**Searching among crystals that contain nitrogen for a crystal with a chosen band gap**

Using Quantum ESPRESSO with revPBE, the workflow calculates the band gap of 11 crystals that contain nitrogen one by one until it finds a value of 1.071 eV, within 0.030 eV. Before these calculations, the crystal structures had been relaxed with a different method, PBEsol.

Already known for every candidate, the mean atomic mass is given in the following table.

| candidate | mean atomic mass (u) |
|---|---|
| AlInSbN (Pmm2) | 69.4 |
| SrLi4N2 (I4_1/amd) | 20.5 |
| Y2Al3N5 (R-3m) | 32.9 |
| ZrWN2 (P-6m2) | 75.8 |
| ZrHfMo2N4 (Pmm2) | 64.7 |
| Al3P2N (Imm2) | 26.2 |
| YSc2GaN4 (R3m) | 38.1 |
| Y2Sc4GaInN8 (Pm) | 40.9 |
| ScN (P6_3/mmc) | 29.5 |
| WN (C2/m) | 98.9 |
| WN (WC type) | 98.9 |

For crystals that contain nitrogen, a higher mean atomic mass has mostly been found together with a smaller band gap in earlier results. The search uses this to decide which candidate to calculate next.

Starting the search, ZrWN2 is calculated first and gives 0.000 eV. The result falls short of the target, so the search moves to SrLi4N2, whose mean atomic mass of 20.5 u is lower. It gives 1.051 eV. This crystal is therefore the one the search was looking for, and the search ends after two runs.